Using PBEsol in CP2K, I looked for the biaxial strain in the (001) plane at which the density of TiNbGe4 (F222) equals 7.56 g/cm³ to within 0.03 g/cm³. The settings available to me were limited to -4.5, -3, -1.5 and 0 %.

At 0 %, the result is 7.37 g/cm³.

So far the value was too low. It is well established that stretching a crystal usually lowers its density, so the next setting to try was −1.5 %, and it gave 7.54 g/cm³.

This is within the tolerance, so the search is over.